At what strain along [1-100] under uniaxial stress does the volume per atom of LiTiO2 (R-3m) come to 8.814 Å³, within 0.008 Å³? The runs below, done with PBEsol in VASP 6.6.1, answer this. Keep in mind that we can run it at -1.6, -0.8, 0, +0.8 and +1.6 %, and at no other setting.

Starting at 0 %, the result was 8.855 Å³. The value so far is too high. Since stretching a crystal usually gives it more volume, the next setting belongs on the side that corrects this, so I tried -1.6 %, which gives 8.775 Å³. The linear estimate from the two latest runs is about -0.82 %. At -0.8 %, the nearest setting available, the result was 8.814 Å³. This result is close enough to 8.814 Å³, so no further runs are needed. The search took three runs in total.